Among 11 crystals that contain gallium, which one has a Drude plasma energy of 7.8 eV, within 0.2 eV? PBEsol calculations in the unnamed code are run for one candidate at a time.

Fermi velocity for each candidate, from earlier calculations:

\begin{tabular}{lrr}
\hline
candidate & structure & mean Fermi velocity (×10⁵ m/s) \\
\hline
NbGa3 & I4/mmm & 3.5 \\
GaInSbN & R3m & 5.3 \\
AlGaNi2 & P4/mmm & 6.9 \\
CaGa2 & R-3m & 6.8 \\
Sc2ZnGa & P4/mmm & 3.4 \\
Ti2GaMo & P4/mmm & 3.7 \\
Ga2AsP & R-3m & 8.3 \\
ZrAlGa2 & Heusler & 4.6 \\
Ga2Pt & antifluorite & 10.6 \\
ScGa3 & Cu3Au type & 6.9 \\
SrGa2 & P6/mmm & 5.3 \\
\hline
\end{tabular}

For crystals that contain gallium, Fermi velocity and Drude plasma energy mostly rise together: a higher Fermi velocity, a higher Drude plasma energy. This guides which candidate comes next.

1. Run 1 is ScGa3. Its Drude plasma energy comes out as 7.0 eV.
2. Too low. Next is a crystal with a higher Fermi velocity, Ga2AsP at 8.3 ×10⁵ m/s. Result: 7.9 eV.

This is the one that was looked for, with the target of 7.8 eV met.